We search for the biaxial strain in the (001) plane that brings the density of Mo4SiGe7 (Pm) to 8.014 g/cm³ within 0.030 g/cm³, using r2SCAN in VASP. Runs are available at 0, +1.5, +3 and +4.5 % and at no other setting.

A first calculation at 0 % gives 8.208 g/cm³. With the value too high, the study turns to the side that the physics favours, because stretching a crystal usually lowers its density. It runs +3 % and obtains 7.845 g/cm³. A straight line through the last two runs reaches the target at about +1.6 %. The nearest available setting, +1.5 %, gives 8.024 g/cm³. The result lies within the tolerance, which ends the search after three runs.

The following table records all runs of this study in the sequence in which we perform them.

```
strain (%)  density (g/cm³)
0                     8.208
3                     7.845
1.5                   8.024
```